## Tuning the mean nearest-neighbour distance of SnC (zinc blende) through the strain along [110] under uniaxial stress

The aim of this part of the work was to locate the strain along [110] under uniaxial stress for which the mean nearest-neighbour distance of SnC (zinc blende) equals 2.1756 Å within a tolerance of 0.0006 Å. The calculations were carried out with PET-MAD-S 1.6 in UPET 0.3.1. Since runs are possible only at -1.6, -0.8, 0, +0.8 and +1.6 %, the answer is restricted to these values.

The search started from 0 %, which gives a value of 2.1865 Å. It is known that stretching a crystal usually moves its atoms apart. As the current result was too high, this pointed to −0.8 % as the next setting, and the run there gave 2.1810 Å.

Drawing a straight line through the last two points suggests that the target is reached at roughly −1.59 %. At the nearest available setting, −1.6 %, the calculation yields 2.1756 Å. This value lies within the tolerance, so the search was complete after three runs.